**Search among crystals that contain arsenic for a crystal with a given band gap**

To find a band gap of 1.78 eV within 0.08 eV among 12 crystals that contain arsenic, candidates are calculated one at a time with HSE06 in VASP. The calculations use structures previously relaxed with r2SCAN. The mean atomic mass of each candidate is already known:

| candidate | structure | mean atomic mass (u) |
|---|---|---|
| Mg3As2 | P4_2/nmc | 44.6 |
| Zn2GeSnAs4 | I-4 | 77.7 |
| NbAs2 | C2/m | 80.9 |
| AlGa2As3 | P3m1 | 65.2 |
| Al3In2As3P2 | R3m | 59.7 |
| Au4As5P | Cm | 119.3 |
| Cs2AgAsBr6 | Fm-3m | 92.8 |
| GaBAsN | Pmn2_1 | 42.4 |
| Al5Ga3Sb7As | P1 | 79.5 |
| B5As4P | R3m | 38.5 |
| Al2GaAs2P | Cm | 50.8 |
| Al3SbAs2 | Cmcm | 58.8 |

Previous results for crystals that contain arsenic link a higher mean atomic mass mostly to a smaller band gap, and the choice is based on this.

We start with GaBAsN, whose band gap comes out as 1.10 eV. Too low. The next candidate has a lower mean atomic mass: B5As4P, at 38.5 u, gives 1.80 eV. This result is within tolerance of the target, so this is the crystal sought.